## Tuning the mean nearest-neighbour distance of HgSnTeSe (Pmm2) by strain along [010] under uniaxial stress

At what strain along [010] under uniaxial stress is the mean nearest-neighbour distance of HgSnTeSe (Pmm2) equal to 2.8749 Å, within 0.0009 Å? We answer with PET-OMat-S runs in UPET. We may compute the crystal at 0, +1.5, +3 and +4.5 % and at no other setting.

We begin at 0 % and obtain 2.8573 Å.

So far the result is too low, and stretching a crystal usually moves its atoms apart. This points to +1.5 %, which gives 2.8641 Å.

Drawing a straight line through the last two points puts the target near +3.9 %. We run the nearest setting, +4.5 %, and get 2.8747 Å.

This lies within the tolerance, so the search ends after three runs.